Tuning the mean nearest-neighbour distance of Hf4CN (Cmmm) by thickness of a film with (010) faces

For Hf4CN (Cmmm), we look for the thickness of a film with (010) faces that gives a mean nearest-neighbour distance of 2.2042 Å, accepting a deviation of 0.0010 Å. The runs are done with MACE at the MACE-MPA-0 level. For this question, only the settings 3.8, 7.5, 11.3 and 15.1 Å are open to us in the runs.

We begin with 7.5 Å, which yields 2.1906 Å. The result lies below the target. Since one run gives no direction, we probe at 3.8 Å and get 2.1898 Å. Wrong direction. A run on the other side, at 11.3 Å, gives 2.2047 Å. The result is within the tolerance, which completes the search. In total we made three runs.